Which of the crystals of space group C2/m has the wanted maximum zone-centre phonon frequency without LO shift

Among 16 crystals of space group C2/m, find one with a maximum zone-centre phonon frequency without LO shift of 577.49 cm⁻¹ to within 20.00 cm⁻¹. Each candidate needs its own PET-OMat-S calculation in UPET. From earlier calculations we have the volume per atom of all candidates. The table lists them.

\begin{tabular}{lr}
\hline
candidate & volume per atom (Å³) \\
\hline
Al5Co2Pt3 & 13.6 \\
YSc8Ga2BiN12 & 12.1 \\
Hf2Ti5N7 & 10.3 \\
MnCoSb6 & 24.7 \\
Ga4Ni3 & 14.6 \\
TaW4 & 16.5 \\
Ni2PbAs2H2O10 & 11.5 \\
Ge3Se2S & 21.9 \\
V5SnN6 & 9.6 \\
Fe2Co4Ni & 11.1 \\
Mn3Ga2Fe3 & 12.2 \\
FeCo2S4 & 13.7 \\
TiNbMo2O8 & 12.0 \\
Ta3V2CrC6 & 10.2 \\
CoNi6 & 10.8 \\
HfMo2N3 & 10.7 \\
\hline
\end{tabular}

We use a rule from earlier results for crystals of space group C2/m. A larger volume per atom usually comes with a lower maximum zone-centre phonon frequency without LO shift. This guides the choice. The first candidate is Al5Co2Pt3. Its maximum zone-centre phonon frequency without LO shift comes out at 339.53 cm⁻¹. This is below the target. Next comes Mn3Ga2Fe3, whose volume per atom is smaller: 12.2 Å³. It gives 275.43 cm⁻¹. This goes the wrong way. Mn3Ga2Fe3 breaks the rule of thumb, which shows that the volume per atom alone does not decide. The search continues. A smaller volume per atom should bring the value up. So we try HfMo2N3, at 10.7 Å³. The result is 570.64 cm⁻¹. So this crystal is the one sought. We stop here.